The question was which of 13 crystals of space group Cm has a longitudinal speed of sound of 4.01 km/s, within 0.10 km/s. The longitudinal speed of sound was calculated with MACE-MPA-0 in MACE 0.3.16, for one candidate at a time. The mean nearest-neighbour distance of each candidate is known from earlier calculations and is listed below.

| candidate | mean nearest-neighbour distance (Å) |
|---|---|
| GaIn5As5N | 2.46 |
| MnCoPd2 | 2.64 |
| AlGa2BSb4 | 2.50 |
| AlGa3In2As3P3 | 2.45 |
| Al2GaIn3Sb4As2 | 2.63 |
| WMoSb2P2 | 2.50 |
| GeSn3Pb4 | 2.81 |
| Ta3Nb4VC8 | 2.22 |
| CrWP4 | 2.26 |
| KZrTiSnO6 | 2.02 |
| Cs4Si2As3P | 2.83 |
| Al3In2As4P | 2.47 |
| MgGeO3 | 1.85 |

Earlier results for crystals of space group Cm show that those with a larger mean nearest-neighbour distance mostly have a lower longitudinal speed of sound, and this was used to guide the choice of candidates.

1. The first calculation was done for Ta3Nb4VC8 and gave a longitudinal speed of sound of 6.55 km/s.
2. Too high a result was obtained, and the next candidate, GeSn3Pb4, was picked for its larger mean nearest-neighbour distance of 2.81 Å. Its result is 2.41 km/s.
3. The last two results, joined by a straight line, reach the target at a mean nearest-neighbour distance of about 2.58 Å. The candidate nearest to this, Al2GaIn3Sb4As2 (2.63 Å), gave 3.97 km/s.

This crystal is therefore the one that was looked for, and the search was ended there.